### Target extinction coefficient at 589 nm among crystals of three elements

An extinction coefficient at 589 nm of 1.05, within 0.04, is looked for among 10 crystals of three elements. Candidates are calculated singly with r2SCAN in VASP. Values of minimum direct gap, known for each candidate from previous calculations, are summarised in the following table.

| candidate | minimum direct gap (eV) |
|---|---|
| VAgO3 (R-3) | 1.7 |
| Mg5CdO6 (P-6m2) | 2.2 |
| SiPb6O8 (F-43m) | 2.8 |
| Si5SnN8 (Pm) | 3.7 |
| AlAgSe2 (I-42d) | 1.8 |
| CsPbI3 (Cmcm) | 2.8 |
| Li3BiO4 (I-43m) | 1.7 |
| HfPbO3 (cubic perovskite) | 2.9 |
| Cu2SiSe3 (Cc) | 0.7 |
| Pb3Te2Se (I4/mmm) | 0.7 |

Previous calculations on crystals of three elements mostly show a lower extinction coefficient at 589 nm for those with a larger minimum direct gap. The search was guided accordingly. The first candidate is Pb3Te2Se, for which 3.27 is obtained. The value lies above the target, and a candidate with a larger minimum direct gap is taken: SiPb6O8 (2.8 eV), which gives 0.00. The linear estimate from the last two results is a minimum direct gap of about 2.1 eV. The remaining candidate nearest to that is Mg5CdO6, at 2.2 eV, and it gave 0.00. With the result below the target, VAgO3 is calculated next, as its minimum direct gap of 1.7 eV is smaller. This yields 1.06. The target of 1.05 is met within the tolerance, so this crystal is the one that was looked for.